Screening films that contain selenium for a target ionisation energy

Which of 12 films that contain selenium has an ionisation energy of 4.77 eV, within 0.06 eV? The ionisation energy is calculated for one candidate at a time with RPBE in GPAW. The crystal structures had been relaxed with PBEsol before these calculations. Earlier calculations provide the band gap for all candidates, shown in the table.

```
candidate,crystal structure,film,band gap (eV)
Zr3Se2O4(100),–,"8 Å, Se at the surface",1.94
Hg2SeS(11-20),P3m1,6.4 Å,1.30
Zn3Te2Se(11-20),P3m1,4.2 Å,2.78
CdSe(110),rock salt,4.0 Å,0.96
In2SeS(100),Pmn2_1,8.1 Å,1.04
Sn2SeS(100),Pmn2_1,4.1 Å,0.93
Ti2SeO3(001),–,"9 Å, Se at the surface",1.60
Zn4CdSe4S(100),Imm2,4.0 Å,2.70
Zn6TeSe3S2(100),C2,11.9 Å,1.85
MgCdSe2(110),I-42d,10.6 Å,2.12
Sn2PbTe2Se(11-20),P3m1,8.8 Å,0.67
MgZnSe2(11-20),R3m,8.2 Å,2.44
```

Earlier results for films that contain selenium show that those with a larger band gap mostly have a higher ionisation energy. This guides the choice of the next candidate.

The search starts with In2SeS(100), whose ionisation energy comes out as 5.33 eV. To bring the value down, a crystal with a smaller band gap is chosen: Sn2SeS(100), at 0.93 eV. It gives 4.74 eV. With this result the target is met, and the search among the crystals is complete.